Among 15 sheets that contain selenium, one is sought whose minimum direct gap is 0.43 eV, within 0.04 eV. Each candidate is calculated in turn, using rev-vdW-DF2 in Quantum ESPRESSO.

Earlier calculations give the mean nearest-neighbour distance for every candidate. They are listed below.

| candidate | form | mean nearest-neighbour distance (Å) |
|---|---|---|
| Sn2SeS3 | single layer | 2.6103 |
| CdPSe3 | single layer | 2.3399 |
| Pd2TeSe3 | single layer | 2.4750 |
| In2SeS | turned 180°, S over Se | 2.6040 |
| Bi2Se3 | 3 layers | 2.9159 |
| GeSe | 5 layers | 2.5971 |
| GeSnSe2 | 4 layers | 2.6416 |
| Sc2Te2Se | single layer | 2.8279 |
| GeSn2Se6 | 2 layers | 2.6263 |
| Mo4Se7S | 2 layers | 2.4898 |
| GaIn3Se2S2 | single layer | 2.5135 |
| PtSeS | single layer | 2.4359 |
| MoSeS | single layer | 2.4534 |
| PtTeSe | single layer | 2.6204 |
| HfSeS | turned 180°, Se over Hf | 2.5885 |

Earlier results for sheets that contain selenium show that those with a larger mean nearest-neighbour distance mostly have a smaller minimum direct gap. This guides the choice.

GeSnSe2 is the first candidate. Its minimum direct gap is 0.88 eV. This is too high. So the next candidate should have a larger mean nearest-neighbour distance. It is Sc2Te2Se, with a mean nearest-neighbour distance of 2.8279 Å. It gives 0.97 eV. The result for Sc2Te2Se moved away from the target. This goes against the rule of thumb. So the mean nearest-neighbour distance is not all that counts. The search goes on. A candidate with a larger mean nearest-neighbour distance should bring the value down. The next one is Bi2Se3, whose mean nearest-neighbour distance is 2.9159 Å, and it gives 0.40 eV. That matches the target. No further crystal needs to be checked.